Search over biaxial strain in the (0001) plane for a chosen band gap of Ba3CaNb2O9 (P6_3/mmc)

For Ba3CaNb2O9 (P6_3/mmc), the biaxial strain in the (0001) plane that gives a band gap of 5.13 eV, within 0.01 eV, is sought with HSE06@PBE calculations in GPAW 26.7.0. The structures used here were relaxed with r2SCAN in advance. Available settings for runs: -2, -1, 0, +1 and +2 %, and none in between.

The first run, at 0 %, gives 5.06 eV. The value falls short of the target, and the right direction is not yet clear. At −2 %, the result is 5.20 eV. A straight line through the last two runs reaches the target at about −1.0 %. The nearest available setting, −1 %, gives 5.13 eV. That meets the target of 5.13 eV within tolerance. The search stops here, after three runs.

Every run described, listed in order:

| strain (%) | band gap (eV) |
|---|---|
| 0 | 5.06 |
| −2 | 5.20 |
| −1 | 5.13 |